Task: find which of 10 crystals of space group P6_3/mmc has a longitudinal speed of sound of 7.0 km/s, within 0.2 km/s. The longitudinal speed of sound is calculated for one candidate at a time, with PBEsol in VASP.

The table lists the known mean atomic mass of each candidate.

```json
[
  {"candidate": "SrAl2P2", "mean atomic mass (u)": 40.71},
  {"candidate": "Ca3BPO3", "mean atomic mass (u)": 26.25},
  {"candidate": "BaIn2P2", "mean atomic mass (u)": 85.78},
  {"candidate": "Ag3Pt", "mean atomic mass (u)": 129.67},
  {"candidate": "AlN", "mean atomic mass (u)": 20.49},
  {"candidate": "K3P", "mean atomic mass (u)": 37.07},
  {"candidate": "SrMg2", "mean atomic mass (u)": 45.41},
  {"candidate": "CaCd2", "mean atomic mass (u)": 88.30},
  {"candidate": "Nb2BAs", "mean atomic mass (u)": 67.89},
  {"candidate": "YScO3", "mean atomic mass (u)": 36.37}
]
```

Earlier results on crystals of space group P6_3/mmc are used here. In that group, the longitudinal speed of sound is mostly lower where the mean atomic mass is higher.

1. First candidate: K3P. Its longitudinal speed of sound is 3.7 km/s.
2. Too low. We choose AlN, with a lower mean atomic mass of 20.49 u. It gives 10.4 km/s.
3. A straight line through the last two results puts the target at a mean atomic mass of about 28.90 u. Of those left, Ca3BPO3 comes nearest (26.25 u). It gives 7.0 km/s.

That matches the target of 7.0 km/s. This is the crystal sought.